# NiCu (R-3m): adjusting thickness of a film with (10-10) faces to reach a set surface energy

This search aimed to find the thickness of a film with (10-10) faces that brings the surface energy of NiCu (R-3m) to 1.948 J/m², within 0.006 J/m². All runs used MACE-MPA-0 in MACE. The possible settings were 3.6, 4.3, 5 and 5.7 Å, and runs were restricted to these.

A first run was made at 3.6 Å and gave 1.835 J/m². After the first run at the end of the range gave too low a value, the only settings left were on one side of it. We ran 4.3 Å next. The result was 1.871 J/m². Still short of the target, though moving the right way. We went on to 5.7 Å, which gave 1.945 J/m². This was close enough to 1.948 J/m², which ended the search after three runs.